**Matching a required estimated Vickers hardness within a set of crystals that contain arsenic**

The aim is to identify, among 11 crystals that contain arsenic, a crystal whose estimated Vickers hardness is 6.6 GPa to within 0.1 GPa. Candidates are calculated one after another with PBEsol using the unnamed code. Earlier calculations give the following values of formation energy for the candidates.

```
candidate      structure  formation energy (eV/atom)
Al5As2P3           I-4m2                      -0.516
Ga5AsP4               Cm                      -0.387
In5As2P3           I-4m2                      -0.199
Al3SbAsP            Pmm2                      -0.341
Al3In3SbAs4P          Cm                      -0.269
Ga5SbAs3P            R3m                      -0.260
Al4SbAsP2             Cm                      -0.392
Al2BSb2As             Cm                       0.030
Al2InSbAs2          P3m1                      -0.213
Al4Ga2Sb3AsP2         Pm                      -0.229
AlGaInAs3           Imm2                      -0.301
```

The choice of candidate is guided by earlier results for crystals that contain arsenic: where the formation energy is higher, the estimated Vickers hardness is mostly lower.

Calculated first, Al2BSb2As has an estimated Vickers hardness of 6.4 GPa. Since the result is below target, In5As2P3 is chosen for its lower formation energy of -0.199 eV/atom. It gives 4.5 GPa. The result for In5As2P3 moved away from the target, contrary to the rule of thumb. The formation energy therefore does not determine the outcome alone. Since the result is below target, Al5As2P3 is chosen for its lower formation energy of -0.516 eV/atom. It gives 6.5 GPa. The result is close enough to 6.6 GPa, so this is the crystal that was looked for. The search took three runs.